We search 12 crystals that contain calcium for a maximum zone-centre phonon frequency without LO shift of 215.19 cm⁻¹, within 20.00 cm⁻¹, and calculate the maximum zone-centre phonon frequency without LO shift for one candidate at a time with PBE in VASP. Each candidate's volume per atom is known from earlier calculations. The values are as follows.

| candidate | volume per atom (Å³) |
|---|---|
| CaAgAs (P-62m) | 21.821 |
| BaCaZr2O6 (Imm2) | 14.287 |
| Ca2ZrHfO6 (P4/mmm) | 13.983 |
| Ca3ZnO4 (R-3m) | 13.053 |
| CaO (rock salt) | 14.165 |
| CaCrO4 (I4_1/amd) | 14.164 |
| CaZrO3 (cubic perovskite) | 14.172 |
| Ca2ZrHfO6 (P4mm) | 14.279 |
| CaZnAsI (Pmm2) | 36.429 |
| Sr2CaO3 (P-3m1) | 16.447 |
| Ba2CaMoO6 (Fm-3m) | 15.114 |
| Ca2ScNbO6 (P4/mmm) | 13.159 |

The choice follows a trend from earlier results. In crystals that contain calcium, the maximum zone-centre phonon frequency without LO shift is mostly lower when the volume per atom is larger.

Our first calculation treats CaZrO3 and gives a maximum zone-centre phonon frequency without LO shift of 582.01 cm⁻¹. This is above the target, so we pick a crystal with a larger volume per atom next: Sr2CaO3, with a volume per atom of 16.447 Å³. It gives 454.46 cm⁻¹. Drawing a straight line through the last two points, we find the target at a volume per atom of roughly 20.715 Å³. We choose CaAgAs, whose volume per atom of 21.821 Å³ lies closest, and obtain 226.32 cm⁻¹. That is close enough to 215.19 cm⁻¹, and the search ends with this crystal.